Finding a crystal with a wanted band gap among crystals of space group P2_1/c

Sought: a crystal among 9 crystals of space group P2_1/c with a band gap of 0.9 eV, to within 0.1 eV. Calculations use rVV10 in VASP 6.6.1, one candidate after another. Geometries come from a prior relaxation with r2SCAN.

The table gives the mean atomic mass, already known, for every candidate.

```
candidate   mean atomic mass (u)
LuScAl2S6                  46.62
LuScAl2O6                  36.99
HfSe2                     112.14
SnSiO4                     35.13
LuScAl2Se6                 74.77
ZrO2                       41.07
TiSe2                      68.60
ZrSnO4                     45.66
HfSnO4                     60.20
```

For crystals of space group P2_1/c, earlier results show that the band gap is mostly smaller when the mean atomic mass is higher, so the next candidate is chosen with that in mind.

The search starts with TiSe2, which gives 0.0 eV. Too low, so the search moves to a lower mean atomic mass. LuScAl2S6, at 46.62 u, gives 0.9 eV. It is therefore the crystal that was sought, and no further candidates need checking.